Using r2SCAN in VASP 6.6.1, we look through 15 films with (11-20) faces one by one for a surface energy of 1.65 J/m², within 0.10 J/m². From previous calculations, the mean nearest-neighbour distance of each candidate is as follows.

```
candidate	crystal structure	film	mean nearest-neighbour distance (Å)
AlGa2In2P5(11-20)	R3m	6.0 Å	2.39
CuAg(11-20)	R-3m	5.5 Å	2.56
LaCuO2(11-20)	R-3m	5.7 Å	1.92
ZrNbC2(11-20)	R-3m	8.0 Å	2.17
Ta2C(11-20)	CdI2 type	7.7 Å	2.12
TaAlSiC(11-20)	R3m	4.5 Å	2.16
SrHfB2C2(11-20)	P-3m1	5.9 Å	1.97
Al2In(11-20)	CdI2 type	6.0 Å	2.83
TaNbC2(11-20)	R-3m	6.3 Å	2.11
HfSiC2(11-20)	R3m	9.8 Å	1.93
NaInSe2(11-20)	R-3m	7.9 Å	2.69
SrGe2(11-20)	CdI2 type	10.3 Å	2.76
CaSiGe(11-20)	R3m	5.8 Å	2.61
CaIn2(11-20)	P6_3/mmc	4.9 Å	3.03
MgTe(11-20)	wurtzite	11.5 Å	2.75
```

Among films with (11-20) faces, a larger mean nearest-neighbour distance has mostly gone with a lower surface energy in earlier results. We use this to choose the next candidate.

A first calculation, for Al2In(11-20), yields a surface energy of 0.53 J/m².

Since the value is too low, a crystal with a smaller mean nearest-neighbour distance comes next. That is AlGa2In2P5(11-20), at 2.39 Å, and it yields 0.84 J/m².

The value falls short of the target, which points to a smaller mean nearest-neighbour distance. The next candidate is TaNbC2(11-20), with 2.11 Å, giving 3.32 J/m².

The linear estimate from the last two results is a mean nearest-neighbour distance of about 2.30 Å. The closest remaining candidate is ZrNbC2(11-20), at 2.17 Å, which gives 3.24 J/m².

Outcome: no match. The mean nearest-neighbour distance being sought should lie between 2.17 Å and 2.39 Å, judging by the results and the rule behind the search, yet no untried candidate has a mean nearest-neighbour distance in that interval. The best we managed was 0.84 J/m², for AlGa2In2P5(11-20).